Calculations with PBEsol in the unnamed code are run on 10 crystals of space group R32 that contain tungsten in turn. The aim is an elastic constant C33 of 351.3 GPa. The tolerance is 20.0 GPa. Earlier calculations provide the starting data. The table lists the formation energy for each candidate.

```
candidate  formation energy (eV/atom)
W3P2C                         -0.2234
TaW2N3                        -0.6354
Ti3W5                          0.0550
Nb3Al2W3                      -0.1235
Al2W3Mo3                      -0.1625
Nb3W5                          0.0782
Ta3Al2W3                      -0.1117
W5Mo3                          0.0866
VW2N3                         -0.7271
Ti3Al2W3                      -0.1578
```

Among crystals of space group R32 that contain tungsten, a higher formation energy mostly goes with a lower elastic constant C33. The search uses this to choose the next candidate.

The search starts with TaW2N3. The result is 779.1 GPa. The target is lower than this result. The next choice is Ta3Al2W3, whose formation energy is higher, at -0.1117 eV/atom. It gives 341.4 GPa. This crystal is the one that was looked for. The search ends here.